### A crystal with a chosen formation energy among crystals that contain nickel

Which of 14 crystals that contain nickel has a formation energy of -3.27 eV/atom, within 0.10 eV/atom? We calculate the formation energy for one candidate at a time, using PBE+U in VASP.

We already know the mean atomic mass for all candidates. The table shows these values.

| candidate | structure | mean atomic mass (u) |
|---|---|---|
| KNiCuO2 | Cmcm | 38.7 |
| NaZrNiF7 | Cmcm | 30.6 |
| MnTl2NiF7 | Imma | 59.6 |
| FeNi5O8 | R-3m | 34.1 |
| LiZr2NiF11 | C2/m | 30.5 |
| Ba2VNi2F12 | P-1 | 39.5 |
| Sr6Co3NiO12 | P1 | 43.3 |
| Li5Ti2Ni5O12 | C2 | 25.7 |
| MnNiW2O8 | C2/m | 50.8 |
| NiPbBiO5 | C2/m | 69.4 |
| EuNi8Ge3 | C2/c | 69.9 |
| K2NiHgF6 | Fm-3m | 45.1 |
| GdZn2Al2Ni | Cmcm | 66.8 |
| KFeNiF6 | C2/c | 29.7 |

Earlier results for crystals that contain nickel show a trend. Those with a higher mean atomic mass mostly have a higher formation energy. I used this to choose the next candidate.

1. First we calculate MnNiW2O8. It gives -1.98 eV/atom.
2. The result is above the target. The next candidate should have a lower mean atomic mass. We choose LiZr2NiF11, at 30.5 u. It gives -3.65 eV/atom.
3. We draw a straight line through the last two results. It meets the target at a mean atomic mass of about 35.1 u. The nearest remaining crystal is FeNi5O8 (34.1 u). Its result is -1.16 eV/atom.
4. A linear estimate from the last two results gives a mean atomic mass of about 31.0 u. NaZrNiF7 is the closest of the remaining candidates, with 30.6 u. It gives -3.32 eV/atom.

This is within the tolerance of the target. So this is the crystal we were looking for.